**Formation energy as a selection criterion for crystals that contain vanadium**

A crystal is sought among 14 crystals that contain vanadium whose formation energy lies within 0.0400 eV/atom of -0.2332 eV/atom. The candidates are calculated in turn with PBE+D3(BJ), run in GPAW.

Values of volume per atom, known from earlier calculations, are as follows for each candidate.

| candidate | volume per atom (Å³) |
|---|---|
| TaVSe2S2 (P3m1) | 19.1 |
| VSn2Te3Se3 (P3m1) | 25.6 |
| NbVW2SeS7 (Pm) | 17.7 |
| YVSe4 (P-6m2) | 22.8 |
| TaVWMoO11 (R3m) | 14.9 |
| HfVPtSe6 (P3m1) | 21.4 |
| ZrVS4 (P-6m2) | 19.0 |
| Zr2VTe3Se3 (P3m1) | 24.5 |
| TiVS4 (P-3m1) | 17.0 |
| VSbP2Br2 (P-6m2) | 23.1 |
| ScVAs2Cl2 (Pm) | 21.2 |
| HfVSe3S (P3m1) | 21.1 |
| VAsCl (Amm2) | 17.6 |
| VInTe4 (P-6m2) | 26.7 |

Earlier results for crystals that contain vanadium show that those with a larger volume per atom mostly have a higher formation energy. This guides the choice of candidates.

We start with TaVWMoO11, which gives -2.1949 eV/atom.

Since the value falls short of the target, we turn to a crystal with a larger volume per atom, VInTe4 (26.7 Å³). Its result is -0.0787 eV/atom.

From a linear estimate, the target corresponds to a volume per atom of roughly 25.8 Å³. We therefore calculate VSn2Te3Se3, whose volume per atom of 25.6 Å³ is nearest to this, and obtain -0.2551 eV/atom.

This crystal is the one sought, and the search ends.